This section looks for a crystal among 14 crystals that contain tungsten whose longitudinal speed of sound is 5.4 km/s, within 0.1 km/s. Candidates are calculated one after another with PET-OMat-S in UPET.

Already available for all candidates is the mean atomic mass, given in this table.

| candidate | structure | mean atomic mass (u) |
|---|---|---|
| W5Mo2N7 | P-6m2 | 86 |
| Ta2Nb2WMoC3N3 | Cm | 75 |
| Nb3W2Mo2 | Fmm2 | 120 |
| TiWSi2Ge2 | Amm2 | 72 |
| Pd5Pt3W4 | C2 | 154 |
| Nb3VWC5 | R3m | 57 |
| W3MoO12 | R-3 | 52 |
| TiAl2Co4W | P4/mmm | 65 |
| TiAl6W | P4/mmm | 49 |
| TiTaCo12W2 | Amm2 | 81 |
| TaCo6W | P4/mmm | 90 |
| ZrWC | P3m1 | 96 |
| TaNbW2 | P4/mmm | 160 |
| Al10WMo | P312 | 46 |

Earlier results for crystals that contain tungsten show that those with a higher mean atomic mass mostly have a lower longitudinal speed of sound. This guides the choice of candidates. A first calculation for W3MoO12 yields a longitudinal speed of sound of 7.4 km/s. Too high. The search turns to Pd5Pt3W4, whose mean atomic mass of 154 u is higher, and finds 4.7 km/s. Following a straight line through the previous two results, a mean atomic mass of about 128 u should hit the target. The candidate nearest to that is Nb3W2Mo2 (120 u), giving 5.2 km/s. A straight line through the last two results puts the target at a mean atomic mass of about 106 u. Of the remaining candidates, ZrWC comes nearest (96 u), and it gives 5.4 km/s. With this result, the search has found its crystal.